The question is which of 12 crystals of two elements has a density of 3.8 g/cm³ to within 0.2 g/cm³. The density is obtained candidate by candidate from PBEsol calculations in JDFTx. For each candidate, the mean atomic mass is known in advance, as the following table shows.

| candidate | structure | mean atomic mass (u) |
|---|---|---|
| CuO | CsCl type | 40 |
| MnBr2 | CdI2 type | 72 |
| HfO2 | fluorite | 70 |
| SnS | Cmcm | 75 |
| BaH2 | P6_3/mmc | 46 |
| SiC | zinc blende | 20 |
| MnO | rock salt | 35 |
| MgBr2 | CdI2 type | 61 |
| Li2O | antifluorite | 10 |
| WS2 | P6_3/mmc | 83 |
| TaS2 | CdI2 type | 82 |
| BaC2 | I4/mmm | 54 |

For crystals of two elements, earlier results indicate that the mean atomic mass and the density mostly rise together, with a higher mean atomic mass going with a higher density. We let this guide the search. For the first candidate, TaS2, the calculation gives 7.2 g/cm³. The result is too high, so we pick BaC2, which has a lower mean atomic mass of 54 u. Its calculation gives 4.0 g/cm³. We have therefore found the crystal in question and can stop here.